This search looked among 13 crystals of space group Pm for one with a density of 8.5 g/cm³, within 0.2 g/cm³, calculating one candidate after another with r2SCAN+D3(BJ) in VASP. The table below lists the known mean atomic mass of each candidate.

| candidate | mean atomic mass (u) |
|---|---|
| ZrTeSe2 | 94.2 |
| TiTeSe2 | 83.4 |
| TaNb2VO10 | 41.3 |
| Ga8Te3Se3S2 | 77.6 |
| Cu3Ag3Sn2 | 94.0 |
| Sc2Sb2Te3Se3 | 95.3 |
| W4Te5S3 | 122.5 |
| CdSn5O6 | 66.8 |
| TiPt3Se7S | 101.5 |
| Ti2Te3Se3 | 89.4 |
| TaPtTe2Se2 | 131.5 |
| TaNbW2SeS7 | 78.7 |
| GaIn3Se2S2 | 79.5 |

Previous results for crystals of space group Pm indicated that the density mostly rose with the mean atomic mass, those with a higher mean atomic mass having a higher density. The search followed this.

1. The calculation for Sc2Sb2Te3Se3, taken first, gave 5.6 g/cm³.
2. Too low, so the search moved to a higher mean atomic mass, choosing TaPtTe2Se2 at 131.5 u. It gave 8.8 g/cm³.
3. From the last two results, a linear estimate placed the target near a mean atomic mass of 128.1 u. The candidate closest to this, W4Te5S3 with 122.5 u, gave 8.5 g/cm³.

Its result matched 8.5 g/cm³ within the tolerance, which made it the crystal looked for.